To find a maximum zone-centre phonon frequency without LO shift of 401 cm⁻¹ within 10 cm⁻¹ among 12 crystals of two elements, candidates are calculated one at a time with HSEsol in the unnamed code.

Earlier calculations give the following values of mean nearest-neighbour distance for the candidates.

```
candidate	structure	mean nearest-neighbour distance (Å)
TiSi2	Cmcm	2.4731
NiMo	Pmma	2.5444
TaS	NiAs type	2.4872
Pd3Se2	R32	2.5123
BaSi2	CdI2 type	2.7059
Al3Pt	Cu3Au type	2.7477
SiC	P3m1	1.8753
CoMo	Pmma	2.5298
VSi2	Cmcm	2.4258
V2Ga	I4/mmm	2.5255
Nb2Ru	I4/mmm	2.7316
Hf2N	CdI2 type	2.2412
```

Previous results for crystals of two elements link a larger mean nearest-neighbour distance mostly to a lower maximum zone-centre phonon frequency without LO shift, and the choice is based on this. For the first candidate, Pd3Se2, the maximum zone-centre phonon frequency without LO shift is 232 cm⁻¹. Since the result is too low, we turn to a smaller mean nearest-neighbour distance and take Hf2N (2.2412 Å). It gives 529 cm⁻¹. The straight line through the last two results reaches the target near a mean nearest-neighbour distance of 2.3580 Å. The nearest candidate left is VSi2 (2.4258 Å), with 487 cm⁻¹. The value exceeds the target, so TaS, with a larger mean nearest-neighbour distance of 2.4872 Å, comes next and gives 407 cm⁻¹. It is thus the crystal sought, identified after four runs.